The pressure at which LiAuO (Fddd) reaches the wanted volume per atom

Our aim was to tune the pressure until the volume per atom of LiAuO (Fddd) came within 0.10 Å³ of 12.19 Å³. All runs were done in UPET with PET-MAD-S 1.6. The calculations could be done at 0, 5, 10, 15 and 20 GPa only.

The first run, at 0 GPa, gives 12.85 Å³. Our current value is too high. From physics we expect that pressure lowers the volume per atom. Following that, we chose 5 GPa, and it gave 12.14 Å³. We stopped here, since this result is within the tolerance. In total the search took two runs. Interpolated from our runs, the setting for exactly 12.19 Å³ is about 4.65 GPa.